**Screening of crystals that contain magnesium by minimum direct gap**

The aim was to find which of 13 crystals that contain magnesium had a minimum direct gap of 4.23 eV, within 0.10 eV. The minimum direct gap was calculated with PBEsol+D3 in SIESTA for one candidate at a time. Values of the mean atomic mass, already known for every candidate, are given in the table below.

```
candidate	structure	mean atomic mass (u)
MgBe2As2	P-3m1	38
Mg2SeS	P3m1	40
Mg3CdO4	Amm2	31
MgCdTe2	I-42d	98
SrMgO4	I422	29
Mg3PbF8	Pm-3m	36
MgS	P6_3mc	28
MgBe2P2	P-3m1	21
MgBe2N2	P-3m1	14
MgO2	Pa-3	19
Mg3H4O5	P-3m1	13
Mg5ZnS6	Cmmm	32
MgCd2S3	P3m1	58
```

Earlier results for crystals that contain magnesium showed that those with a higher mean atomic mass mostly had a smaller minimum direct gap, and this guided the choice of candidates.

MgCdTe2 was calculated first, and its minimum direct gap was found to be 1.70 eV. Being too low, the result led to the choice of MgCd2S3, a crystal with a lower mean atomic mass of 58 u, which yielded 1.72 eV. The value lay below the target, so the search moved to a lower mean atomic mass. For Mg3H4O5, with 13 u, the calculation gave 4.27 eV. With this result the search was complete, as the crystal met the target.